Among 13 crystals that contain gold, one with a maximum zone-centre phonon frequency without LO shift of 184.22 cm⁻¹ within 20.00 cm⁻¹ is searched for. Each candidate is calculated in turn with PW91 using SIESTA 5.4.2.

For each candidate, the mean nearest-neighbour distance from previous calculations is shown in the table below.

```
candidate           mean nearest-neighbour distance (Å)
Au5Bi (R32)                                       2.948
Au5Sb (R32)                                       2.949
LiAu (CsCl type)                                  2.706
Cs2AuPtH6 (Fm-3m)                                 2.072
AuPd3 (Cu3Au type)                                2.827
Ni3AuSn4 (P2/m)                                   2.594
InAuP2 (P-4m2)                                    2.488
Cu3AuSn4 (C2/m)                                   2.637
TiAu (CsCl type)                                  2.831
ScAu2 (I4/mmm)                                    2.884
Ag3Au (Cu3Au type)                                2.946
Au4NF (P-43m)                                     2.038
InAu2 (P6_3/mmc)                                  2.829
```

Among crystals that contain gold, a larger mean nearest-neighbour distance has mostly been found together with a lower maximum zone-centre phonon frequency without LO shift in earlier calculations, and the search is guided accordingly. First, InAu2 is calculated. Its maximum zone-centre phonon frequency without LO shift is 148.98 cm⁻¹. Since the value is too low, AuPd3 is calculated next for its smaller mean nearest-neighbour distance of 2.827 Å. The result is 191.17 cm⁻¹. The search among the crystals ends here, since this one fulfils the condition.